Finding the share of Ag replaced by Cu at which Ag (hcp) reaches a wanted lattice parameter c

We look for the share of Ag replaced by Cu at which Ag (hcp) has a lattice parameter c of 4.68 Å (to within 0.03 Å), using PBEsol in VASP 6.6.1. Runs can be performed at 0, 25, 50, 87.5 and 100 %, but not at any intermediate setting.

A first run at 25 % gives 4.55 Å. The result falls short of the target, and with one point the direction is unclear. At 0 % we obtain 4.68 Å. This is within the tolerance, so the search ends here after two runs.